Find the share of In replaced by Al for which the volume per atom of In2CuAuTe4 (I-4) is 31.82 Å³, to within 0.20 Å³. The volume per atom comes from r2SCAN calculations in VASP. The available settings are 0, 25, 50, 75 and 100 %. There are no runs at any other setting.

Starting point: 75 %, which gives 29.41 Å³. That is too low, and one run does not tell us which way to go. So a second run at 100 %: it gives 28.63 Å³. That step went the wrong way, so next is 50 %, on the other side. It gives 30.19 Å³. Same direction, one step further: 25 %, with 30.97 Å³. Right direction, too short a step. So we go on to 0 %, which gives 31.76 Å³. So 0 % is the answer, with 31.76 Å³. We needed five runs.